# Searching crystals of space group Fm-3m that contain molybdenum for a target volume per atom

Using LAK in VASP, the volume per atom was computed candidate by candidate to find, among 10 crystals of space group Fm-3m that contain molybdenum, one at 16.34 Å³ within 0.10 Å³.

The previously known mean atomic mass of the candidates is tabulated below.

```
candidate	mean atomic mass (u)
AlMo3	78.71
Ta3Mo	159.70
Ba2WMoO6	65.04
W3Mo	161.87
CrMo3	84.96
WMo3	117.92
Ba2NiMoO6	52.53
Ba2CoMoO6	52.55
WMoO6	46.97
Cr3Mo	62.98
```

Among crystals of space group Fm-3m that contain molybdenum, a higher mean atomic mass had mostly gone with a larger volume per atom in earlier results, and this was used to select the next candidate.

1. We began with WMoO6, which gave 13.90 Å³.
2. This result was too low, so a crystal with a higher mean atomic mass was taken next: WMo3, with 117.92 u, gave 16.38 Å³.

The search among crystals ended here, as this candidate matched the target within the tolerance.